**Minimum direct gap across crystals of three elements: locating a match**

Task: among 11 crystals of three elements, find one with a minimum direct gap of 1.450 eV, within 0.200 eV. The minimum direct gap is calculated one candidate at a time with r2SCAN in VASP. The crystal structures were relaxed beforehand with PBE. For all candidates, the mean atomic mass is available beforehand:

```
candidate,mean atomic mass (u)
WMoO6 (Pmma),47
SiGeO4 (Ima2),27
Zn2SiO4 (I4/mmm),32
Pb6Se5S (P2/m),139
HfSi5N8 (Pm),31
ZrSiO4 (F-43m),31
BiSbTe3 (Cc),143
LuScO3 (I4/mcm),54
GaOs2P (P2_1),120
AlBiO3 (C2/m),57
K2SnBr6 (Fm-3m),75
```

In earlier results on crystals of three elements, mean atomic masses and minimum direct gaps mostly move in opposite directions: a higher mean atomic mass, a smaller minimum direct gap. That guides the choice. To begin, ZrSiO4 was calculated. It gives 5.438 eV. Too high. A crystal with a higher mean atomic mass comes next: Pb6Se5S, at 139 u. It gives 0.706 eV. A straight line through the last two results puts the target at a mean atomic mass of about 122 u. Closest among those left is GaOs2P (120 u), which gives 0.390 eV. The rule of thumb fails for GaOs2P, whose result drifted from the target. More than mean atomic mass is at work. To bring the value up, the next candidate has a lower mean atomic mass: K2SnBr6 (75 u). It returns 1.586 eV. With this result, the crystal sought is identified.